The aim is to find, among 9 crystals of space group Pm, a crystal whose volume per atom equals 9.905 Å³ to within 0.500 Å³. Candidates are evaluated successively by PET-OMat-S+D3(BJ) calculations with UPET.

The mean atomic mass of each candidate, already known, is listed below.

| candidate | mean atomic mass (u) |
|---|---|
| Ge5SnN8 | 42 |
| TaReS4 | 83 |
| Bi2Sb2Te5Se | 138 |
| MnCdCu4Si2Se8 | 69 |
| Al2GaInAsP3 | 51 |
| HfSn3Se5S3 | 85 |
| Al4GaIn3As2P6 | 54 |
| B3As3N8 | 26 |
| TaNbAs2O10 | 42 |

The choice of the next candidate is informed by earlier results for crystals of space group Pm, in which the volume per atom tends to be larger where the mean atomic mass is higher.

1. We begin with Al4GaIn3As2P6, for which the volume per atom comes out as 22.739 Å³.
2. The result being too high, the search proceeds to B3As3N8, whose mean atomic mass of 26 u is lower. It returns 9.804 Å³.

Its result meets the target of 9.905 Å³, so this is the crystal that was looked for.